## Which pressure gives Sr2Cl2O (Cmmm) the wanted band gap

The question here is which pressure brings the band gap of Sr2Cl2O (Cmmm) to 7.07 eV, within 0.03 eV. I ran GLLB-SC in GPAW to find it. The geometries come from an earlier relaxation with r2SCAN. The available runs cover 0, 1.5, 3 and 6 GPa and nothing in between.

The first run, at 0 GPa, gives 7.21 eV.

My first run used a setting at one end of the available range, and the value came out too high. That left only the settings on one side. I ran 1.5 GPa next, and it gave 7.07 eV. That is close enough, so no further runs were needed.